**Searching crystals that contain nitrogen for a wanted band gap**

The search runs over 10 crystals that contain nitrogen. The target band gap is 4.22 eV, within 0.10 eV. One candidate at a time gets a DD-r2SCANH calculation in VASP 6.6.1. The structures were relaxed beforehand. That was done with r2SCAN+rVV10.

The mean atomic mass is available for all candidates. Here are the values:

```
candidate    structure  mean atomic mass (u)
BN                 R3m                 12.41
BN         zinc blende                 12.41
CuCNO               Cm                 26.39
GaB2N3            Amm2                 22.23
BN               P-6m2                 12.41
BN           NiAs type                 12.41
NaCNO               Cm                 16.25
AgCNO               Cm                 37.47
GaN              P-6m2                 41.87
Ga5BN6           P-62m                 36.96
```

Among crystals that contain nitrogen, earlier results link the two properties. A higher mean atomic mass mostly comes with a smaller band gap. That guides the next choice. First up is BN (R3m), which gives 6.40 eV. The result is too high, so the next mean atomic mass should be higher. CuCNO has 26.39 u. It gives 5.01 eV. Use the last two results for a linear estimate. It gives a mean atomic mass near 34.34 u. The best match left is Ga5BN6, at 36.96 u, which gives 3.49 eV. Start with the rule that guided the search. Combined with our results, it says the mean atomic mass should lie between 26.39 u and 36.96 u. Then compare that with the candidates still untried. There is no overlap. The nearest we came was 3.49 eV, for Ga5BN6. So we stop here without finding the crystal we wanted.